The question here is at which pressure the volume per atom of HfV4C3 (P6_3/mmc) reaches 10.594 Å³, within 0.020 Å³. We'll answer it with PBEsol calculations in VASP 6.6.1. We can only run it at 0, 2.5, 5 and 7.5 GPa, so those are the settings to pick from.

The first run, at 2.5 GPa, gives 10.819 Å³. We know that pressure lowers the volume per atom. With the current value too high, the sensible next step is 7.5 GPa, and that gives 10.600 Å³. That's within the tolerance of the target, so we can stop here.